Among 11 films with (010) faces that contain tin, I looked for one with an electron affinity of 2.2 eV (within 0.1 eV), calculating the candidates one after another with PBE in GPAW.

From earlier calculations, the mean nearest-neighbour distance of each candidate is already known:

```
candidate        crystal structure    film  mean nearest-neighbour distance (Å)
Cd2SnO4(010)                  Pbam  15.2 Å                               2.1277
CdSn2Te2Se(010)             P2_1/m   6.6 Å                               2.7692
Cu2SnS3(010)                    Cc  17.5 Å                               2.3229
BaAg2SnSe4(010)               I222  11.6 Å                               2.6517
GeSnO4(010)                   Cmmm   6.6 Å                               1.9462
GeSnTeS(010)                    Cm   4.2 Å                               2.6130
Si2Ge2SnC(010)                  Cm   3.7 Å                               2.0698
SnPbTeS(010)                    Cm   4.4 Å                               2.7415
Ge2SnN4(010)                P2_1/m   8.1 Å                               1.8636
Ba2Sn(010)                    Pnma  11.4 Å                               3.4755
Ge2SnTe3(010)                   Cm   6.5 Å                               2.7667
```

Among films with (010) faces that contain tin, earlier results indicate that a larger mean nearest-neighbour distance usually goes with a smaller electron affinity. That trend is used to guide the search.

First up is Ge2SnN4(010), with a result of 5.6 eV.

Being too high, this calls for a candidate with a mean nearest-neighbour distance that is larger. Ba2Sn(010), at 3.4755 Å, gives 2.2 eV.

This crystal fits the requirement, so no further candidates need to be checked.